Selecting one of the sheets that contain selenium by its electron affinity

The aim was to find, among 11 sheets that contain selenium, a crystal whose electron affinity is 4.59 eV to within 0.06 eV. Each candidate was calculated separately using LDA in VASP 6.6.1. Before these calculations, the structures were relaxed with a different method, PBE+D3(BJ). From earlier calculations, the band gap is already available for all candidates:

```
candidate                              form  band gap (eV)
HfSn2SeS5                          2 layers          0.377
InSe                           single layer          1.526
NbSe2Br2                           2 layers          0.884
SnSe2                              3 layers          0.538
Sb2Se3                             3 layers          0.661
ZrSn3Se8                           2 layers          0.200
NbBiSe2S2                      single layer          0.246
Bi4Te5Se                           2 layers          0.441
Bi2Sb2Te3Se3                   single layer          0.361
GaInTeSe                       single layer          1.179
GaSe          turned 180°, Se over a hollow          1.267
```

Among sheets that contain selenium, a larger band gap has generally gone together with a smaller electron affinity in earlier results. The selection here is guided accordingly.

For the first candidate, SnSe2, the electron affinity comes out as 5.58 eV.

Since the result is above the target, I chose a crystal with a larger band gap, namely GaInTeSe (1.179 eV), which gave 4.50 eV.

Too low, so NbSe2Br2 was next, as its band gap of 0.884 eV is smaller. The result was 4.46 eV.

The result for NbSe2Br2 moved away from the target, against the rule of thumb, so the band gap is evidently not all that counts. Since the result is below the target, I chose a crystal with a smaller band gap, namely Sb2Se3 (0.661 eV), which gave 4.56 eV.

This crystal is accordingly the one that was being looked for, and no further candidates need to be examined.